**The density of Zr2SeN2 (P6_3/mmc) as a function of share of Se replaced by Te**

For Zr2SeN2 (P6_3/mmc), which share of Se replaced by Te brings the density to 6.478 g/cm³, give or take 0.020 g/cm³? We find out by running r2SCAN in VASP 6.6.1. In this set of calculations, runs are possible at 0, 25, 50, 75 and 100 % and nowhere in between.

Our first calculation is at 100 %, and it gives 6.698 g/cm³.
We started at the edge of the range and landed too high. From here the search can only go one way, so we try 75 %. This gives 6.592 g/cm³.
A straight line through the last two runs reaches the target at about 48 %. The nearest available setting is 50 %, and it gives 6.484 g/cm³.
That is within the tolerance, so the search ends here after three runs.